For YScN2 (P4/mmm), the strain along [100] under uniaxial stress is adjusted until the density comes to 5.280 g/cm³, within 0.007 g/cm³. The density is calculated with PBEsol in VASP 6.6.1. Runs are available only at -4.5, -3, -1.5 and 0 %.

Run one is at −4.5 % and gives 5.378 g/cm³. The last result was too high. The next setting was chosen on the side indicated by a known effect. That effect is that stretching a crystal usually lowers its density. With −3 %, the value is 5.328 g/cm³.

A straight line through the last two results meets the target near −1.6 %. The run at −1.5 % gives 5.281 g/cm³. The target of 5.280 g/cm³ is reached within the tolerance. The search ends here after three runs.